Runs with SevenNet-0 in SevenNet are used to find the biaxial strain in the (110) plane at which CaMgFeH6 (F-43m) has a strain normal to the plane of −1.4 %, to within 0.2 %. Calculations are available only at the following settings: -1.5, -0.75, +0.75 and +1.5 %.

Starting at −0.75 %, the result is 1.4 %.

As the result to date is too high, and because a crystal that is stretched in a plane usually gets thinner across it, the search moves to +1.5 %. This gives −2.0 %.

The results at −0.75 % and +1.5 % lie on either side of the target. A run at +0.75 %, between them, gives −1.4 %.

This value is acceptable, being within the tolerance, and the search concludes with three runs in all.